Aim of this series: the share of Te replaced by Se giving HgTe (zinc blende) a density of 7.875 g/cm³ within 0.008 g/cm³, found from runs with r2SCAN+D3(BJ)-ATM in the unnamed plane-wave code. The runs were limited to 0, 25, 50, 75 and 100 %. No other settings were possible.

The first run, at 75 %, gave 7.915 g/cm³. Since the value was too high and one run gave no direction, the next run was placed at 25 %. Result: 7.830 g/cm³.

The last two results, joined by a straight line, put the target near 51 %. The next run was at 50 %, the closest available, and gave 7.874 g/cm³. The search ended here, since the result was inside the tolerance. Total: three runs.